**Density of Al5NiCuPt2 (P3m1) as a function of pressure**

At which pressure does the density of Al5NiCuPt2 (P3m1) reach 7.319 g/cm³, within 0.010 g/cm³? Calculations with PBE in GPAW answer this. The available settings are limited to 0, 1.5, 3 and 4.5 GPa.

A first calculation at 0 GPa yields 7.146 g/cm³. So far the value was too low. The next setting, 3 GPa, lies on the side indicated by the fact that pressure raises the density. Its result was 7.323 g/cm³. The target of 7.319 g/cm³ is met within the tolerance, and the search is complete.